Our goal is to find, among 13 crystals that contain gallium, a crystal with a volume per atom of 21.23 Å³, to within 0.70 Å³. The volume per atom is calculated with MACE-MPA-0 in MACE, one candidate at a time. The table below gives the mean atomic mass of each candidate, which we know in advance.

| candidate | structure | mean atomic mass (u) |
|---|---|---|
| Na2LiGa3Se3S3 | P31m | 49.6 |
| Ti2GaCuS6 | P4/mmm | 42.1 |
| LaScAlGaO6 | R3 | 37.7 |
| Al4GaIn2P7 | Imm2 | 44.6 |
| Zn4Ga2O7 | P6_3/mmc | 39.5 |
| Zn2GaCuTe4 | I-42m | 96.8 |
| GaInTeSe | Ima2 | 97.8 |
| Al7GaAu4 | R3m | 87.2 |
| GaPb2SbO6 | P4/mmm | 70.2 |
| Y2GaAsN4 | Pm | 47.3 |
| GaIn3O6 | R32 | 51.0 |
| AlGaCO | R3m | 31.2 |
| LiGaSe2 | Ibam | 58.7 |

For crystals that contain gallium, earlier results suggest that a higher mean atomic mass mostly goes with a larger volume per atom. That tells us which candidate to try.

1. We start with Zn2GaCuTe4, and its volume per atom comes out as 29.16 Å³.
2. Too high. GaPb2SbO6, whose mean atomic mass is 70.2 u, is lower in mean atomic mass and gives 13.17 Å³.
3. If we draw a straight line through the last two points, the target sits near a mean atomic mass of 83.6 u. The nearest remaining candidate is Al7GaAu4, at 87.2 u, which gives 18.67 Å³.

Here is where the search stops. The rule that guided us, together with everything computed so far, puts the mean atomic mass we need somewhere between 87.2 u and 96.8 u, and none of the remaining candidates lies in that range. The nearest result came from Al7GaAu4, with 18.67 Å³, compared with the target of 21.23 Å³.